Our target is a volume per atom of 14.64 Å³ for W2MoO9 (P-3m1), with a tolerance of 0.03 Å³. The quantity to vary is the biaxial strain in the (11-20) plane. Calculations are done with PET-OMat-S in UPET. Only the settings -1.2, 0, +1.2 and +2.4 % are available for the calculations.

A first calculation at +1.2 % yields 14.41 Å³. We have a value that is too low. It is known that stretching a crystal usually gives it more volume. That points the search toward +2.4 %. With +2.4 % we obtain 14.63 Å³. The result agrees with the target 14.64 Å³ within the tolerance. We stop after two runs.